For HfTi3O8 (P3m1), which share of Ti replaced by Sn gives a volume per atom of 26.92 Å³, to within 0.20 Å³? Calculations with PBEsol, run in GPAW, will tell us. Calculations are possible at 0, 33.3, 66.7 and 100 %, but not at any setting in between.

We start at 0 %, which gives 25.67 Å³.

At the extreme setting the value is too low. With no setting further out to try, the search has to continue on the opposite side, and 33.3 % is the next candidate. Its result is 26.82 Å³. The target of 26.92 Å³ is reached at 33.3 %, which gives 26.82 Å³. This took two runs.